The task is to find the strain along [010] under uniaxial stress at which Co4NiSi10 (C2/m) has a mean nearest-neighbour distance of 2.3192 Å, to within 0.0005 Å. The calculations use optB88-vdW in SIESTA 5.4.2. For this question, results exist at -3.6, -2.4, -1.2 and 0 % only.

The first run, at 0 %, gives 2.3291 Å.

Because stretching a crystal usually moves its atoms apart, a result that is too high tells us which side to search on. The next run uses -1.2 % and gives 2.3259 Å.

From the last two runs, a linear estimate places the target at roughly -3.7 %. The next run is at -3.6 %, the closest available setting, and yields 2.3191 Å.

The value is within the tolerance, which completes the search after three runs.

For reference, the runs described in this section are listed below in the order they were performed.

```
strain (%),mean nearest-neighbour distance (Å)
0,2.3291
-1.2,2.3259
-3.6,2.3191
```